**Pressure needed for a given longitudinal speed of sound in ZnSe (zinc blende)**

Which pressure gives ZnSe (zinc blende) a longitudinal speed of sound of 4.524 km/s, within 0.006 km/s? Runs with PBEsol in Quantum ESPRESSO 7.5 settle it. Calculations can be done at 0, 0.5, 1 and 2 GPa and at no other setting.

Starting at 0 GPa gives 4.405 km/s. Starting at the extreme setting left a value that is too low. Every remaining setting lies on one side. The next run uses 1 GPa and gives 4.466 km/s. The last two results, joined by a straight line, hit the target at about 1.95 GPa. A run at 2 GPa, the nearest setting, gives 4.521 km/s. Close enough to the target. Search finished after three runs.